### Search over biaxial strain in the (001) plane for a set volume per atom of TaNb3VN5 (Cm)

The task is to find the biaxial strain in the (001) plane for which the volume per atom of TaNb3VN5 (Cm) equals 10.253 Å³, allowing 0.030 Å³. Runs are done with r2SCAN in VASP 6.6.1. Calculations are limited to the settings -3.6, -2.4, -1.2 and 0 %.

Starting at 0 % gives 10.434 Å³. -1.2 % next, because the value is too high and stretching a crystal usually gives it more volume. Result: 10.258 Å³. The run at -1.2 %, with 10.258 Å³, is close enough to 10.253 Å³. Total: two runs.